This entry records a search among 15 crystals that contain tin for a formation energy of -1.06 eV/atom, within 0.10 eV/atom. I run PBE in CP2K for one candidate at a time. Earlier calculations give the following volume per atom for the candidates:

```
candidate	structure	volume per atom (Å³)
SiSn2Pb	P3m1	33.7
GeSn2P4	P2_1/m	28.5
CoNi2Sn6	I4/mmm	21.1
ScTaSn2O6	Pmm2	14.3
NbSnO4	P2/c	13.1
BaZrSn2O7	Imma	14.1
SnPb2SeS2	Cm	27.9
SiGeSn2	P3m1	29.3
LaSn2Pb	P4/mmm	29.5
Mg2SnPCl3	P4/mmm	24.4
Hf2Sn2TeSe2S5	P1	26.1
TiSnO4	Cmmm	11.7
Si3Ge4Sn2C	R3m	22.7
HfSnO4	P2/c	14.2
SnPbSe2	R-3m	29.1
```

In earlier results for crystals that contain tin, the volume per atom and the formation energy mostly rise together, with a larger volume per atom usually meaning a higher formation energy. This guides my choice.

Starting with SnPb2SeS2, I obtain a formation energy of -0.53 eV/atom. That is too high, so I take a crystal with a smaller volume per atom: Mg2SnPCl3, with 24.4 Å³. It gives -1.01 eV/atom. I stopped here, since this crystal fits the target of -1.06 eV/atom.